Here we're looking for the biaxial strain in the (010) plane that gives MnB (Cmcm) a maximum atomic spin moment of 1.51 μB, within 0.01 μB. The calculations are done with PBEsol in the unnamed plane-wave code. Keep in mind that the choices are -1.6, -0.8, 0, +0.8 and +1.6 %. We can't do a run at any other setting.

First try: 0 %, which gives 1.59 μB. The value is above the target, but one run doesn't tell us which way to move. At +1.6 % we get 1.65 μB. A linear estimate based on the last two runs says about −2.13 %. The nearest setting we have is −1.6 %, giving 1.51 μB. This result meets the target within the tolerance, and with three runs made, we're finished.